**Searching crystals of space group Cm for a given band gap**

Among 11 crystals of space group Cm, we look for one with a band gap of 1.3 eV, within 0.1 eV, calculating each candidate separately with LAK in VASP.

For each candidate, the formation energy is already available from earlier calculations.

```
candidate,formation energy (eV/atom)
Ga3AlN4,-0.9198
In2AsP,-0.4498
Zr3GeSn2,-0.3703
In4As3P,-0.4457
Ti2SnPb3O9,-2.3302
Al4As3P,-0.6136
ScAlN2,-1.5939
Mg2Cd2TeSe3,-1.0286
Ga4As3P,-0.4895
SiGe2Sn3,0.1067
YAl2GaN4,-1.1913
```

Earlier results indicate that, for crystals of space group Cm, the band gap is mostly smaller where the formation energy is higher. The choice of candidates follows this pattern.

Calculating Ga3AlN4 first gives a band gap of 3.1 eV. The result lies above the target. The next candidate therefore has a higher formation energy: SiGe2Sn3, at 0.1067 eV/atom, which gives 0.0 eV. A linear estimate based on the last two results points to a formation energy of about -0.3238 eV/atom, and Zr3GeSn2, the nearest remaining candidate at -0.3703 eV/atom, yields 0.0 eV. To bring the value up, the search moves to a lower formation energy. With -0.6136 eV/atom, Al4As3P is chosen, and it gives 2.4 eV. A linear estimate from the last two results places the target near a formation energy of -0.5021 eV/atom. The closest remaining candidate is Ga4As3P (-0.4895 eV/atom), which yields 1.3 eV. The result is close enough to 1.3 eV, so this crystal is the one the search was looking for.